**Selecting a crystal with a prescribed minimum optical phonon frequency from crystals of space group Cm that contain oxygen**

The search covers 12 crystals of space group Cm that contain oxygen and seeks a minimum optical phonon frequency of 46.99 cm⁻¹, within 2.00 cm⁻¹. The minimum optical phonon frequency of each candidate is calculated separately with SevenNet-l3i5 in SevenNet. The following table gives the known mean atomic mass of every candidate.

```
candidate   mean atomic mass (u)
LuAlGa2O6                   43.7
Sc2AlGaO6                   28.3
CaZn4CdO6                   42.5
MgZn4O5                     36.6
MgZn5O6                     37.3
La2SiGeO7                   44.6
TaNbAl2O8                   38.0
Zn2GaIn3O8                  48.1
Zn4CdGeO6                   45.2
Sc2SiGeO7                   27.5
Y2SiGeO7                    35.5
Zn4CdSnO6                   49.1
```

Among crystals of space group Cm that contain oxygen, a higher mean atomic mass mostly goes with a smaller value of minimum optical phonon frequency, according to earlier results. The search makes use of this.

1. The calculation for Zn4CdGeO6, taken first, yields 53.27 cm⁻¹.
2. Because the result is too high, Zn2GaIn3O8 is calculated next. Its mean atomic mass of 48.1 u is higher, and it yields 74.16 cm⁻¹.
3. The result for Zn2GaIn3O8 moved away from the target, against the rule of thumb, so the mean atomic mass does not account for everything. The search continues. To bring the value down, the next candidate is Zn4CdSnO6, with a higher mean atomic mass of 49.1 u. Its result is 46.08 cm⁻¹.

This crystal matches the target 46.99 cm⁻¹, so the search stops here after three runs.